The ionisation energy was to come to 6.294 eV, within 0.100 eV, for one of 16 films with (11-20) faces. The candidates were calculated singly with LAK in VASP. The structures used here came from an earlier relaxation with PBEsol. For each candidate the band gap was known from earlier calculations, as listed in the following table.

| candidate | crystal structure | film | band gap (eV) |
|---|---|---|---|
| MgZnCd3Te5(11-20) | R3m | 6.8 Å | 2.108 |
| ScN(11-20) | P6_3/mmc | 9.2 Å | 1.208 |
| AlGaPN(11-20) | P3m1 | 7.0 Å | 1.723 |
| BiSb(11-20) | R3m | 11.1 Å | 0.170 |
| Ga4InP5(11-20) | R3m | 7.8 Å | 1.769 |
| Mg2TeSe(11-20) | – | 9 Å, Se at the surface | 3.496 |
| ScAlN2(11-20) | – | 8 Å, Al at the surface | 1.156 |
| Ga5Sb2As2P(11-20) | R3m | 6.2 Å | 0.468 |
| ZnCdSeS(11-20) | P3m1 | 8.1 Å | 2.681 |
| ScTlSe2(11-20) | R-3m | 7.8 Å | 1.637 |
| Pb2SeS(11-20) | R-3m | 8.5 Å | 1.613 |
| InAgGe2O6(11-20) | R-3 | 10.4 Å | 1.731 |
| MgO(11-20) | P6_3/mmc | 7.0 Å | 3.534 |
| Mg2TeS(11-20) | – | 9 Å, S at the surface | 3.549 |
| CdHgTeS(11-20) | – | 9 Å, S at the surface | 0.904 |
| Pb3SeS2(11-20) | P-3m1 | 8.4 Å | 1.655 |

Earlier results for films with (11-20) faces showed that those with a larger band gap mostly had a higher ionisation energy. This guided the choice of candidates.

1. The first candidate was AlGaPN(11-20), with an ionisation energy of 5.659 eV.
2. This was too low, so a crystal with a larger band gap came next: MgZnCd3Te5(11-20), whose band gap was 2.108 eV. It gave 5.495 eV.
3. Against the rule of thumb, MgZnCd3Te5(11-20) took the result further from the target. The band gap was clearly not the only factor, and the search continued. Being too low, the result pointed to a larger band gap. ZnCdSeS(11-20) (2.681 eV) was calculated next and gave 6.346 eV.

This one fell within the tolerance and was taken as the result of the search for 6.294 eV.